The question here is which biaxial strain in the plane normal to [001] brings the pressure of Cs2O (P-3m1) to -0.58 GPa, with a tolerance of 0.05 GPa. The runs were done with PBE+D3(BJ) in the unnamed code. Only the settings -1.98, -1.03, +2.27, +2.37 and +3.43 % are available for runs.

Starting at +2.27 %, we get -0.39 GPa.

Our value is too high. It is known that stretching a crystal lowers the pressure in it. Following that, we try +3.43 % and obtain -0.56 GPa. This meets the target of -0.58 GPa within the tolerance, so no further runs are needed. In total the search took two runs.